Calculations with PET-OMAD-S in UPET 0.3.1 are used to find the share of Se replaced by O at which the entropy at 298 K of ZnSe (zinc blende) equals 27.6 J/(K·mol of atoms) within 0.7 J/(K·mol of atoms). The choice is limited to 0, 25, 50, 75 and 100 %, since calculations are possible at these settings and at no others.

At 0 %, the first calculation gives 36.3 J/(K·mol of atoms). The opening run, at the extreme setting, gave a value above the target. That leaves settings on a single side, and 25 % came next, with a result of 33.2 J/(K·mol of atoms). A straight line through the last two runs reaches the target at about 70 %. The nearest available setting, 75 %, gives 27.1 J/(K·mol of atoms). Since the result is within the tolerance, the search ends.